For TiPtGe (half-Heusler), the task is to locate the biaxial strain in the (110) plane that gives a volume per atom of 18.17 Å³, with a tolerance of 0.06 Å³. The runs are done with TPSS in VASP. Runs exist for -3, -1.5, 0, +1.5 and +3 % and for no other settings, so the question has to be answered on this grid.

The search begins at 0 %, where the value is 17.66 Å³. Our current result is too low. We know from physics that stretching a crystal usually gives it more volume. This points to +1.5 % as the next setting, and the calculation gives 17.94 Å³. A linear estimate based on the last two runs places the target at roughly +2.7 %. At +3 %, the closest setting we can use, the result is 18.20 Å³. This is within the tolerance of the target, so the search ends here.